## Finding the shear strain between [001] and [100] that gives Ni3SiGe (Cmcm) a chosen mean nearest-neighbour distance

This search looks for the shear strain between [001] and [100] that gives Ni3SiGe (Cmcm) a mean nearest-neighbour distance of 2.3161 Å ± 0.0009 Å. The runs are made with PET-OMat-S in UPET 0.3.1. Runs are possible only at 0, +1.5, +3 and +4.5 %.

A first calculation at 0 % yields 2.3340 Å.
The first run used an end setting. Its result is too high. So the remaining candidates all lie on one side. The run at +3 % comes next. It yields 2.3261 Å.
The direction was right, but the step was too small. The next run is at +4.5 % and gives 2.3158 Å.
This meets the target of 2.3161 Å. The search took three runs.